### Selecting a crystal from crystals of space group Cmmm by its band gap

The task is to identify, among 13 crystals of space group Cmmm, a crystal whose band gap equals 1.534 eV within 0.100 eV. Calculations are performed with MS2 in GPAW 26.7.0 for one candidate at a time. The crystal structures were taken from an earlier relaxation with PBE. To guide the search, we use the mean atomic mass, which is known for each candidate and is shown below.

```
candidate  mean atomic mass (u)
AlFe2B2                      32
TaBrN                        92
HfSiO4                       45
NbGaO4                       38
HfTiGe2                      93
RbNa3F4                      29
HfTiSi2                      71
YSc2InN4                     44
WBrN                         93
HfGeO4                       53
SnSiO4                       35
GeSnO4                       43
SiGeO4                       27
```

Earlier results for crystals of space group Cmmm show that those with a higher mean atomic mass mostly have a smaller band gap, and this guides the choice of the next candidate.

For HfSiO4, with which the search opens, the result is 2.136 eV. This is too high, so the next candidate should have a higher mean atomic mass. We choose HfGeO4, whose mean atomic mass is 53 u, and obtain 1.756 eV. The result is above the target, so we continue with TaBrN, a candidate with a higher mean atomic mass (92 u), and obtain 0.000 eV. Because the last result is too low, we move to HfTiSi2, whose mean atomic mass of 71 u is lower. The calculation yields 0.000 eV. With the target set at 1.534 eV, the computed values and the rule behind the search indicate that the crystal sought should have a mean atomic mass somewhere between 53 u and 71 u. None of the untried candidates lies in that range, so the search ends after four runs. The result that came nearest was 1.756 eV, obtained for HfGeO4.